To find the biaxial strain in the (001) plane that brings the maximum atomic spin moment of Fe2TeSe (P4mm) to 1.765 μB (tolerance 0.009 μB), we ran a series of LDA calculations in SIESTA 5.4.2. Only the settings -3.6, -2.4, -1.2 and 0 % are accessible in the present set of runs.

We started at 0 %, which gives 1.650 μB.

−2.4 % was tried next, because the first run, made at the end of the range of settings, gave a value that was too low and left candidates on one side only. It gave 1.762 μB. Since this result is within the tolerance, no further runs were needed. In total, the search took two runs.